Search over thickness of a film with (001) faces for the density of states near the Fermi level of W2MoSi6 (C2/m)

Search over thickness of a film with (001) faces for W2MoSi6 (C2/m). Goal: density of states near the Fermi level = 0.55 states/eV per atom within 0.01 states/eV per atom. Runs: PBE, the unnamed code. Runs are available only at 4.5, 8.9, 13.4 and 17.9 Å.

The first calculation, at 17.9 Å, gives 0.35 states/eV per atom. Result of the first run is below the target. That run already sat at the limit of the range, so the search can only move one way. 8.9 Å gives 0.49 states/eV per atom. Right direction, not far enough. Next at 4.5 Å: 0.55 states/eV per atom. The result is close enough to 0.55 states/eV per atom. Search ends.